The question here is at which pressure the mean nearest-neighbour distance of SrS (rock salt) comes within 0.01 Å of 3.03 Å. I answered it with PBE calculations in GPAW 26.7.0. My runs can be set up at 0, 1.5, 3 and 4.5 GPa and nowhere else.

The first run, at 1.5 GPa, gives 3.00 Å. So far the value is too low. Since pressure usually brings the atoms closer together, I moved to 0 GPa, which gives 3.03 Å. That result lies close enough to the target of 3.03 Å, and the search stops after two runs.